Search for the biaxial strain in the (010) plane that gives AlCu3 (Pmmn) a target mean nearest-neighbour distance

The question is at which biaxial strain in the (010) plane the mean nearest-neighbour distance of AlCu3 (Pmmn) reaches 2.4977 Å, within 0.0010 Å. Calculations with EAM in LAMMPS answer it. Calculations can be performed at -0.5, 0, +0.5 and +1 % and at no other setting.

A first run at −0.5 % gives 2.5174 Å. Step one took the extreme setting. The value came out too high. This leaves settings on a single side. +0.5 % is chosen next. The result is 2.4977 Å. This lies within the tolerance. The search ends after two runs.